Selecting one of the crystals that contain zirconium by its formation energy

The aim is to find, among 11 crystals that contain zirconium, a crystal whose formation energy is −0.4620 eV/atom within 0.1000 eV/atom. Each candidate is calculated in turn with PBE in GPAW 26.7.0. We list the mean nearest-neighbour distance of the candidates in the table below. The values are taken from earlier calculations.

```
candidate	structure	mean nearest-neighbour distance (Å)
ZrTi2Si3O12	P1	1.6961
Zr3Zn	Pmm2	3.0250
CaZrPd6Si4	P6/mmm	2.5984
ZrTa5C6	P-3m1	2.2466
SrZrTi2O6	P4/mmm	2.0837
ZrTi3O8	I-42m	1.9066
ZrVMo2Si4	Pmm2	2.5621
ZrHfC	R3m	2.2816
ZrHfPb2O6	P4/mmm	2.2586
ZrCrN2	P-6m2	2.1161
BaCaZr2O6	Amm2	2.1610
```

For crystals that contain zirconium, earlier results link the mean nearest-neighbour distance to the formation energy. Those with a larger mean nearest-neighbour distance mostly have a higher formation energy. The search makes use of this trend.

1. For BaCaZr2O6, the first candidate, the formation energy is −3.2335 eV/atom.
2. The value lies below the target. The next choice is CaZrPd6Si4, with a larger mean nearest-neighbour distance of 2.5984 Å. It gives −0.5943 eV/atom.
3. Too low a result calls for a larger mean nearest-neighbour distance. The candidate Zr3Zn, at 3.0250 Å, gives −0.0261 eV/atom.

By the search rule and the results so far, the wanted crystal should have a mean nearest-neighbour distance from 2.5984 Å to 3.0250 Å. Among the untried candidates, none has a mean nearest-neighbour distance in this range. The search therefore ends here. The closest result is −0.5943 eV/atom, obtained for CaZrPd6Si4.